At which biaxial strain in its plane does the band gap of Mo2SeS3 (single layer) come to 1.281 eV, within 0.020 eV? We run PBE calculations in GPAW to find out. We restrict the search to -0.8, 0, +0.8 and +1.6 %, since the setup allows runs at these settings only.

We start at 0 % and get 1.591 eV. We are above the target, but one result cannot show the direction. A second run at +0.8 % gives 1.446 eV. A straight line through the last two runs reaches the target at about +1.71 %. The nearest available setting is +1.6 %, and it gives 1.275 eV. That meets the tolerance, and the search for 1.281 eV ends here.